Out of 11 crystals of space group I4mm that contain fluorine, which one comes to a density of 3.402 g/cm³, within 0.100 g/cm³? We check the candidates one after another with PBEsol in VASP.

Here is the known mean atomic mass for each candidate:

| candidate | mean atomic mass (u) |
|---|---|
| KNaMgF4 | 23.2 |
| RbTlNiF4 | 60.6 |
| CsKMnF4 | 43.3 |
| NaTlNiF4 | 51.7 |
| TlNiAgF4 | 63.8 |
| RbKMnF4 | 36.5 |
| KMnTlF4 | 53.5 |
| KNaMnF4 | 27.6 |
| Cs2MnHF5 | 46.3 |
| Cs2InAgClF5 | 61.9 |
| LiTlNiF4 | 49.4 |

The choice is guided by a pattern seen earlier in crystals of space group I4mm that contain fluorine. Those whose mean atomic mass is higher mostly have a higher density.

Cs2MnHF5 goes first, and its density comes out at 4.035 g/cm³.

The value lies above the target. A crystal with a lower mean atomic mass should help, so CsKMnF4 (43.3 u) is next, giving 3.995 g/cm³.

The result is above the target, so we turn to a crystal with a lower mean atomic mass, namely RbKMnF4 (36.5 u), which gives 3.583 g/cm³.

That is too high, so the next pick has a lower mean atomic mass: KNaMnF4, at 27.6 u. It gives 2.983 g/cm³.

After four runs, the search comes up empty. Going by the results so far and the rule that guided the search, the crystal we want should have a mean atomic mass between 27.6 u and 36.5 u, yet none of the remaining candidates falls in that window. The closest result was that of RbKMnF4, at 3.583 g/cm³.